Which biaxial strain in the (100) plane yields a strain normal to the plane of −0.746 % (within 0.200 %) for Cd3HgSe2S2 (Pmm2)? We answer with PBEsol calculations in VASP. Only -1.5, -0.75, +0.75 and +1.5 % are available as settings for the runs.

We begin with +1.5 %. The result is −1.504 %.

The current result is too low. We use the fact that a crystal that is stretched in a plane usually gets thinner across it and choose +0.75 % as the next setting. This run gives −0.774 %. This matches the target −0.746 % within the tolerance, so no further run is needed. The search uses two runs.